A crystal with a density of 5.03 g/cm³, to within 0.10 g/cm³, is to be found among 10 crystals that contain selenium. Each candidate is calculated in turn with MACE-MPA-0 in MACE.

The candidates are listed below together with their known mean atomic mass.

| candidate | mean atomic mass (u) |
|---|---|
| Cs2Zn3SeN2 (P6/mmm) | 71 |
| In2SeS (P4/mmm) | 85 |
| Zn3SeS2 (I-4m2) | 57 |
| LaCuSe2 (R-3m) | 90 |
| Mg3HgSeS3 (P3m1) | 56 |
| NiCuTeSe (R3m) | 82 |
| ZnBeTeSe (R3m) | 70 |
| BiPSe2O2 (Cmmm) | 72 |
| ZnSe (P6_3mc) | 72 |
| Ca2SeO (P4/mmm) | 44 |

For crystals that contain selenium, earlier results indicate that the mean atomic mass and the density mostly rise together. Candidates were therefore chosen on this basis.

BiPSe2O2 is calculated first. A density of 6.13 g/cm³ is obtained. Since the value is too high, a candidate with a lower mean atomic mass is chosen. Zn3SeS2 (57 u) gives 4.40 g/cm³. With the result too low, ZnBeTeSe is taken next, as its mean atomic mass of 70 u is higher. It gives 5.01 g/cm³. The target of 5.03 g/cm³ is matched within the tolerance by this crystal, and the search was closed after three runs.